One of 11 crystals that contain aluminium is to be identified whose longitudinal speed of sound comes to 5.1 km/s, within 0.1 km/s. The candidates are calculated in turn with PBE in the unnamed plane-wave code.

The mean nearest-neighbour distance of each candidate is known from earlier calculations and is listed in the following table.

```
candidate,mean nearest-neighbour distance (Å)
Y2ScAlO6 (R3),2.0390
La2ScAlO6 (R3),2.0709
AlIr (CsCl type),2.6118
LiAl2Co (Heusler),2.5373
Sc3Al2GaN6 (R3),1.9621
LaAl3O6 (R3),1.9443
AlIn2N3 (Cm),2.0171
AlGaPN (P222_1),2.0850
AlGaIn2O6 (Pm),1.9730
Al3GaSe6 (R3),2.5482
Al4CoRu3 (Im-3m),2.5752
```

In earlier results for crystals that contain aluminium, the mean nearest-neighbour distance and the longitudinal speed of sound mostly move in opposite directions, a larger mean nearest-neighbour distance corresponding to a lower longitudinal speed of sound. This trend directs the search.

AlGaIn2O6 is calculated first and gives 6.8 km/s. This is too high, so a crystal with a larger mean nearest-neighbour distance is taken next: LiAl2Co, with a mean nearest-neighbour distance of 2.5373 Å. It gives 7.2 km/s. Contrary to expectation, the calculation for LiAl2Co moves the result away from the target. The mean nearest-neighbour distance is therefore not decisive by itself. The search is continued. Being above the target, the result points to a crystal with a larger mean nearest-neighbour distance. For AlIr, with 2.6118 Å, the calculation gives 5.1 km/s. This is the crystal that was looked for, and the search stops here.